Biaxial strain in the (11-20) plane required for a given density of GePb (wurtzite)

This section determines the biaxial strain in the (11-20) plane for which the density of GePb (wurtzite) is 7.315 g/cm³ within 0.010 g/cm³. All runs use PBEsol in Quantum ESPRESSO. Runs are available at -0.75, 0, +0.75 and +1.5 % and at no intermediate or further settings.

The first run, at 0 %, gives 7.390 g/cm³. The result so far is too high. Since stretching a crystal usually lowers its density, the next run used +1.5 %, which gave 7.245 g/cm³.

The straight line through the two most recent results crosses the target at about +0.78 %. At +0.75 %, the nearest setting available, the result is 7.319 g/cm³. The result is within the tolerance, which ends the search. In total, three runs were needed.